**The mean nearest-neighbour distance of Al3P2N (P3m1) as a function of the biaxial strain in the (11-20) plane**

The question is at which biaxial strain in the (11-20) plane the mean nearest-neighbour distance of Al3P2N (P3m1) reaches 2.1172 Å, to within 0.0020 Å. Calculations with SIESTA 5.4.2 at the PBEsol+D3(BJ) level are used to answer it. Calculations are, however, available only at -1.6, -0.8, 0, +0.8 and +1.6 %, so the answer must be drawn from these settings alone.

The first run, at 0 %, gives 2.1270 Å.

Because stretching a crystal usually moves its atoms apart, a value that is too high indicates which side of the range to explore. The next run, at -1.6 %, yields 2.1054 Å.

A straight line through the last two runs reaches the target at about -0.73 %. The nearest available setting is -0.8 %, which gives 2.1158 Å.

With the target met to within the tolerance, nothing further is required.